The task is to determine the strain along [110] under uniaxial stress that brings the maximum zone-centre phonon frequency without LO shift of C (diamond) to 1203.19 cm⁻¹, allowing a deviation of 3.00 cm⁻¹. Each run is a MACE-MPA-0 calculation in MACE 0.3.16. Consider only -2.4, -1.6, -0.8 and 0 %, since runs at any other setting are not possible here.

The first run, at −2.4 %, gives 1224.90 cm⁻¹.

The first value is too high, and it was obtained at an end of the range. Only one direction is left. Setting −0.8 % gives 1183.11 cm⁻¹.

The line through the two most recent results meets the target at roughly −1.57 %. Rounded to an available setting, this is −1.6 %, giving 1204.57 cm⁻¹.

The result is within the tolerance of the target value, so no further run is needed. The search took three runs.